**Searching among crystals of space group Cmmm that contain nickel for a target shear modulus**

Which of 10 crystals of space group Cmmm that contain nickel has a shear modulus of 56.33 GPa, within 0.70 GPa? To answer this, the shear modulus was calculated one candidate at a time using EAM in LAMMPS 22 Jul 2025. From earlier calculations, the mean nearest-neighbour distance is available for every candidate, as shown in the following table.

| candidate | mean nearest-neighbour distance (Å) |
|---|---|
| Fe2NiPt | 2.55 |
| CoNiPt2 | 2.60 |
| Fe6Co5Ni | 2.45 |
| Co2NiPd | 2.58 |
| FeNi7 | 2.49 |
| CoNiCu2 | 2.52 |
| CoNi2Pt | 2.53 |
| CoNiPdPt | 2.55 |
| FeNi9Pt2 | 2.48 |
| FeCo2Ni | 2.51 |

Earlier results for crystals of space group Cmmm that contain nickel show that those with a larger mean nearest-neighbour distance mostly have a lower shear modulus, and this trend was used to guide the choice of candidates. I started with Fe2NiPt, and its shear modulus comes out as 49.34 GPa. This is too low, so the next candidate should have a smaller mean nearest-neighbour distance: FeCo2Ni, with a mean nearest-neighbour distance of 2.51 Å, which gives 56.78 GPa. This value is sufficiently close to the target, so this crystal is the one the search was aiming for.